The question was at which pressure the minimum direct gap of Ti2CO2 (I-4m2) came to 0.97 eV, within 0.02 eV. This was answered by PBE calculations in VASP. Settings available for the runs: 0, 2, 4 and 8 GPa. Nothing in between could be run.

Run 1 was made at 4 GPa and gave 0.88 eV. Since the value was too low and one run gave no direction, the next run was placed at 8 GPa. Result: 0.76 eV.

Since the last step had gone the wrong way, a run on the other side, at 2 GPa, was made next. It gave 0.96 eV. That met the target within the tolerance. The search was closed after three runs.

Runs, in the order made:

| pressure (GPa) | minimum direct gap (eV) |
|---|---|
| 4 | 0.88 |
| 8 | 0.76 |
| 2 | 0.96 |